We search 13 crystals with the cubic perovskite structure for a bulk modulus of 198.8 GPa, within 3.0 GPa, with one SevenNet-l3i5 calculation in SevenNet 0.13.0 per candidate.

The table lists the mean nearest-neighbour distance of each candidate from previous calculations.

```json
[
  {"candidate": "AlCoO3", "mean nearest-neighbour distance (Å)": 1.962},
  {"candidate": "BaSnO3", "mean nearest-neighbour distance (Å)": 2.267},
  {"candidate": "SrNbO3", "mean nearest-neighbour distance (Å)": 2.215},
  {"candidate": "ZrGeO3", "mean nearest-neighbour distance (Å)": 2.243},
  {"candidate": "BaPbO3", "mean nearest-neighbour distance (Å)": 2.359},
  {"candidate": "BaGeO3", "mean nearest-neighbour distance (Å)": 2.159},
  {"candidate": "BaRuO3", "mean nearest-neighbour distance (Å)": 2.200},
  {"candidate": "TiGeO3", "mean nearest-neighbour distance (Å)": 2.101},
  {"candidate": "NiBiO3", "mean nearest-neighbour distance (Å)": 2.060},
  {"candidate": "GaCoO3", "mean nearest-neighbour distance (Å)": 1.998},
  {"candidate": "BaSiO3", "mean nearest-neighbour distance (Å)": 2.078},
  {"candidate": "ScAlO3", "mean nearest-neighbour distance (Å)": 1.975},
  {"candidate": "NbPbO3", "mean nearest-neighbour distance (Å)": 2.229}
]
```

The choice uses the trend found earlier for crystals with the cubic perovskite structure: a larger mean nearest-neighbour distance mostly comes with a lower bulk modulus. The first candidate, BaRuO3, gives 165.3 GPa. A smaller mean nearest-neighbour distance should raise the result, so BaSiO3 (2.078 Å) is calculated next, giving 195.4 GPa. From the last two results, a straight line suggests a mean nearest-neighbour distance of about 2.064 Å. NiBiO3, with 2.060 Å, is nearest among the rest and gives 175.8 GPa. The result for NiBiO3 runs against the rule of thumb and lies further from the target, so more than the mean nearest-neighbour distance matters. We continue. Since the result is too low, we turn to a smaller mean nearest-neighbour distance and take ScAlO3 (1.975 Å). It gives 218.6 GPa. A straight line through the last two points gives a mean nearest-neighbour distance of about 2.014 Å. We take GaCoO3, whose mean nearest-neighbour distance of 1.998 Å is nearest among those left, and obtain 198.5 GPa. It is thus the crystal sought, identified after five runs.